### Tuning the density of states near the Fermi level of ReMoSe4 (single layer) by biaxial strain in its plane

This protocol describes a search for the biaxial strain in its plane at which the density of states near the Fermi level of ReMoSe4 (single layer) equals 0.405 states/eV per atom within 0.004 states/eV per atom. All runs use PBEsol in VASP. No settings other than -1.5, -0.75, 0, +0.75 and +1.5 % can be used for a run.

The starting point is 0 %, with a result of 0.423 states/eV per atom.
That is too high. With one run we cannot tell which way to go, so a second run is made at +0.75 %. It gives 0.447 states/eV per atom.
A straight line through the two latest points gives about -0.56 %. We run the nearest available setting, -0.75 %, and get 0.405 states/eV per atom.
This lies within the tolerance around the target of 0.405 states/eV per atom, so the search ends after three runs.

All of the runs discussed so far are gathered below, in the order in which they were made.

```
strain (%)  DOS within 0.2 eV of the Fermi level (states/eV per atom)
0                                                               0.423
0.75                                                            0.447
-0.75                                                           0.405
```